## Matching a target electron affinity within films with (100) faces

We search 15 films with (100) faces for an electron affinity of 2.68 eV, within 0.10 eV, with one PBE calculation in CP2K per candidate. The calculations use structures previously relaxed with PBEsol. Previously calculated band gaps of the candidates are given in the table below.

| candidate | crystal structure | film | band gap (eV) |
|---|---|---|---|
| AlPO4(100) | I-4 | 5.1 Å | 5.8 |
| Al2GaAs2P(100) | Imm2 | 4.0 Å | 1.9 |
| WO3(100) | P4/ncc | 13.2 Å | 1.1 |
| SiGe2Sn(100) | Pmn2_1 | 4.1 Å, H-capped | 1.9 |
| LiGeBO4(100) | I-4 | 11.3 Å | 3.5 |
| ScInN2(100) | C2/m | 20.6 Å | 1.6 |
| ZnSiN2(100) | Pna2_1 | 10.5 Å | 2.2 |
| Hg5TeSe2S2(100) | Imm2 | 4.3 Å | 0.9 |
| ZnCl2(100) | Pna2_1 | 9.6 Å | 3.2 |
| ZnGeN2(100) | Pna2_1 | 8.2 Å | 1.2 |
| HfTiO4(100) | P-42_1m | 9.4 Å | 2.9 |
| HfVO4(100) | Cmmm | 6.5 Å | 0.6 |
| AlInO3(100) | C2/m | 6.3 Å | 2.6 |
| Ag2S(100) | Cmcm | 9.3 Å | 1.4 |
| TiSiO4(100) | Pmn2_1 | 4.2 Å | 0.5 |

Earlier results for films with (100) faces show that those with a larger band gap mostly have a smaller electron affinity, which guides the choice.

The first candidate, AlInO3(100), gives 4.14 eV. Being too high, the result calls for a larger band gap. LiGeBO4(100), with 3.5 eV, gives 3.76 eV. This is too high, so a crystal with a larger band gap follows: AlPO4(100) (5.8 eV), which gives 2.63 eV. This crystal matches the target of 2.68 eV within tolerance and is the one sought, found after three runs.